# Crystals that contain bromine screened by band gap

Question: which of the 10 crystals that contain bromine has a band gap of 6.5 eV, within 0.1 eV? The band gap is calculated with HSE06 in Quantum ESPRESSO, one candidate at a time. Structural relaxation was done separately, with r2SCAN+D3(BJ).

Known in advance, the mean atomic mass of every candidate:

```
candidate       mean atomic mass (u)
BeBr2 (Ibam)                      56
Be2Br3Cl (Cm)                     49
Be2BrCl3 (Cm)                     34
ZrBr4 (P2/c)                      82
TiBr4 (C2/c)                      73
BeBrCl (Ima2)                     41
HfBr4 (P2/c)                     100
SiBr4 (P2_1/c)                    70
ZrHfBr8 (P2)                      91
SiBr3 (C2/m)                      67
```

The choice is guided by earlier results for crystals that contain bromine, in which those with a higher mean atomic mass mostly have a smaller band gap. The first candidate is SiBr4. Its band gap: 5.3 eV. Since the last result is too low, the next candidate has a lower mean atomic mass: BeBr2, at 56 u, giving 6.5 eV. 6.5 eV for BeBr2 is within the tolerance. Search finished after two runs.